This section describes a search for the pressure at which the calculated lattice parameter c of AuPd2 (Cmcm) equals 3.9901 Å within 0.0030 Å. All runs used PET-OMat-S as implemented in UPET 0.3.1. Runs are available at 0, 2, 4 and 8 GPa and at no other settings.

The first run, at 8 GPa, gives 3.9464 Å.

The value obtained so far is too low. Since pressure usually shortens the lattice parameters, the next run was made at 4 GPa, which gives 3.9734 Å.

A straight line through the last two runs reaches the target at about 1.5 GPa. The nearest available setting is 2 GPa, which gives 3.9885 Å.

This meets the target within the tolerance, and the search is therefore complete.